Aim: find which of 10 crystals of space group C222_1 reaches a band gap of 1.20 eV, give or take 0.20 eV. Method PBE, program GPAW 26.7.0, one crystal at a time. The formation energy of every candidate is known from earlier calculations. I list them here.

| candidate | formation energy (eV/atom) |
|---|---|
| SiPbO4 | −1.614 |
| Al3SbAs2 | −0.362 |
| Si3GeSnC5 | 0.146 |
| SnSiO4 | −2.001 |
| SiCO4 | −1.749 |
| In3SbP2 | −0.185 |
| Ti3Pt3SiGe2 | −0.878 |
| GeSn3C2 | 0.680 |
| ZrSiO4 | −2.942 |
| Al3As2P | −0.532 |

I go by a trend from earlier results for crystals of space group C222_1: the ones with a higher formation energy mostly have a smaller band gap.

Run 1 is Al3As2P, giving 1.49 eV. Too high. I switch to a higher formation energy, choosing Al3SbAs2 at −0.362 eV/atom: 1.29 eV. That is the one. I stop here.